# The strain along [010] under uniaxial stress at which Ga2AsP (Pmc2_1) reaches the wanted minimum direct gap

In this part we want to find the strain along [010] under uniaxial stress at which the minimum direct gap of Ga2AsP (Pmc2_1) reaches 0.491 eV, within 0.010 eV. To answer this we ran calculations with LDA in CP2K. Before these calculations, the crystal structures had been relaxed with PBE. Only the settings 0, +1.2, +2.4 and +3.6 % were possible for the runs.

At 0 %, the result is 0.575 eV. The value from the first run, at the extreme setting, was too high. With only one direction left to go, we moved on to +2.4 %. This run gave 0.405 eV.

Following a straight line through the two latest points, the target should be at roughly +1.2 %. At +1.2 %, the closest setting available, we get 0.494 eV. This meets the target of 0.491 eV within the tolerance, which ends the search.

The table that follows gives each of these runs in the order they were performed.

```
strain (%)  minimum direct gap (eV)
0                             0.575
2.4                           0.405
1.2                           0.494
```